**The transverse speed of sound of crystals of two elements: locating a target value**

The question to be answered is which of 8 crystals of two elements has a transverse speed of sound of 3.856 km/s, within 0.040 km/s. The transverse speed of sound is calculated for one candidate at a time with optB88-vdW in VASP. Earlier calculations give the volume per atom of the candidates, which is tabulated below.

```
candidate             volume per atom (Å³)
HfC (rock salt)                     12.550
FeIr3 (Cu3Au type)                  14.082
HfIr3 (Cu3Au type)                  15.652
GeO2 (rutile)                        9.823
Al3Co (Cu3Au type)                  13.601
Li2Se (antifluorite)                18.058
SiGe (zinc blende)                  21.861
ScCd (CsCl type)                    21.779
```

Earlier results for crystals of two elements show that those with a larger volume per atom mostly have a lower transverse speed of sound. This is used to guide the choice of the next candidate. For GeO2, taken first, the transverse speed of sound comes out as 4.513 km/s. A value above the target calls for a crystal with a larger volume per atom. The choice falls on Al3Co (13.601 Å³), which yields 3.723 km/s. Drawing a straight line through the two most recent results places the target near a volume per atom of 12.965 Å³. The candidate closest to this is HfC (12.550 Å³), which yields 3.842 km/s. The crystal sought has thus been found, after three runs.